Here the task was to find, among 10 crystals that contain lead, a crystal with a minimum direct gap of 2.8 eV (tolerance 0.2 eV). We worked through them one by one with LDA calculations in GPAW 26.7.0. The geometries came from an earlier relaxation with rev-vdW-DF2.

The table below gave the mean atomic mass of each candidate, known before the search started.

| candidate | structure | mean atomic mass (u) |
|---|---|---|
| SnPbO3 | P4mm | 74.78 |
| GeSnPb2S4 | Pm | 91.75 |
| SnPbO2 | Pmn2_1 | 89.48 |
| Ge3PbSe2S2 | Imm2 | 80.89 |
| Pb4TeSe2S | Pm | 143.30 |
| MgPbF4 | Pmn2_1 | 51.25 |
| Pb2SeS | Amm2 | 131.36 |
| PbS | Cmcm | 119.63 |
| BaPb2C2O6F2 | R-3m | 54.60 |
| PbF2 | Pnma | 81.73 |

The choice was guided by earlier results for crystals that contain lead, where those with a higher mean atomic mass mostly had a smaller minimum direct gap. The first candidate was Pb4TeSe2S, and its minimum direct gap came out as 0.4 eV. The value was too low. Next came GeSnPb2S4, a crystal with a lower mean atomic mass (91.75 u), and it gave 1.0 eV. It was too low, so we went for a crystal with a lower mean atomic mass. That was BaPb2C2O6F2, at 54.60 u, and it came out at 4.0 eV. Joining the last two results with a straight line, we put the target at a mean atomic mass of roughly 69.46 u. We took SnPbO3, the closest one left at 74.78 u, and got 1.9 eV. So this is where the search ended. From the results so far and the rule we followed, the crystal we wanted should have had a mean atomic mass between 54.60 u and 74.78 u, but none of the untried candidates fell in that range. The closest we got was SnPbO3, at 1.9 eV, and that was after four runs.